Crystals that contain magnesium: a search by formation energy

Among 14 crystals that contain magnesium, which one has a formation energy of −0.5028 eV/atom, within 0.1000 eV/atom? I find out with MACE-MPA-0 calculations in MACE 0.3.16, one crystal at a time.

From earlier calculations I already know the volume per atom of every candidate:

| candidate | volume per atom (Å³) |
|---|---|
| MgGeSb2 (R3m) | 32.75 |
| MgZn4O5 (Imm2) | 12.37 |
| MgZn4CdO6 (P2/m) | 10.69 |
| Mg2CdO3 (Immm) | 11.09 |
| MgZn5O6 (P31m) | 12.36 |
| MgScGa (half-Heusler) | 22.76 |
| Mg5ZnO6 (P4/mmm) | 9.75 |
| MgCdSi2As4 (I-4) | 24.40 |
| MgSnN2 (P3m1) | 14.50 |
| MgCr2Se4 (spinel) | 22.38 |
| Mg2In2HgPb (Pm) | 25.43 |
| Mg8ZnCdO10 (R-3m) | 10.08 |
| Mg3Sn3Se2S4 (P2/m) | 23.35 |
| Mg3N (P6_322) | 15.61 |

In earlier results for crystals that contain magnesium, the volume per atom and the formation energy mostly rise together: a larger volume per atom usually means a higher formation energy. I let this guide the search.

My first calculation is for MgGeSb2, which gives −0.0010 eV/atom.

This is too high, so I take a crystal with a smaller volume per atom next: Mg2In2HgPb, whose volume per atom is 25.43 Å³. It gives −0.0515 eV/atom.

Too high. The next candidate should have a smaller volume per atom, so I pick MgScGa (22.76 Å³), which gives −0.2683 eV/atom.

By a straight line through the two latest results, the target should lie at a volume per atom near 19.87 Å³. The remaining crystal closest to this is MgCr2Se4 (22.38 Å³). Its result is −0.7285 eV/atom.

At this point I have to report that the search found nothing. From the rule I followed and the results collected, the volume per atom of the wanted crystal should lie between 22.38 Å³ and 22.76 Å³. No candidate still on my list has a volume per atom in that range. For comparison, the closest result was MgCr2Se4's, −0.7285 eV/atom.